A search over crystals that contain calcium for a set elastic constant C11

The task is to find, among 11 crystals that contain calcium, a crystal whose elastic constant C11 is 98.80 GPa. A deviation of 5.00 GPa is allowed. The calculations use MACE-MPA-0 in MACE 0.3.16, one crystal after another. Earlier calculations give the volume per atom of each candidate. They are listed below.

```json
[
  {"candidate": "CaCoNiAs2 (I-4m2)", "volume per atom (Å³)": 16.59},
  {"candidate": "Ca2NbAlO6 (P4/mmm)", "volume per atom (Å³)": 11.99},
  {"candidate": "CaCd2PbO4 (P4/mmm)", "volume per atom (Å³)": 15.61},
  {"candidate": "CaIn2Si2O8 (P-3c1)", "volume per atom (Å³)": 15.32},
  {"candidate": "CaMgTi2P4 (P4/mmm)", "volume per atom (Å³)": 18.02},
  {"candidate": "Ca2AlAuO4 (P4/mmm)", "volume per atom (Å³)": 13.04},
  {"candidate": "Ca3BiN (Pm-3m)", "volume per atom (Å³)": 23.83},
  {"candidate": "CaZn5O6 (P3m1)", "volume per atom (Å³)": 13.29},
  {"candidate": "CaGdCuO4 (I4mm)", "volume per atom (Å³)": 12.19},
  {"candidate": "CaPt6PbO8 (Pm-3)", "volume per atom (Å³)": 12.71},
  {"candidate": "CaO (rock salt)", "volume per atom (Å³)": 14.11}
]
```

To choose, we look at earlier results for crystals that contain calcium. There, a lower elastic constant C11 mostly goes with a larger volume per atom.

The search begins with CaIn2Si2O8, which gives 128.50 GPa. Too high. We move to a larger volume per atom and choose CaCoNiAs2 (16.59 Å³). This gives 153.75 GPa. The value for CaCoNiAs2 went away from the target. The volume per atom is clearly not the only factor. The search continues. We are too high. A crystal with a larger volume per atom should help. CaMgTi2P4 has 18.02 Å³ and gives 183.29 GPa. For CaMgTi2P4 the value moved the wrong way. The rule of thumb fails here. The volume per atom alone does not decide the result. We continue. We are too high. A crystal with a larger volume per atom should help. Ca3BiN has 23.83 Å³ and gives 96.74 GPa. This is the crystal sought. We found it after four runs.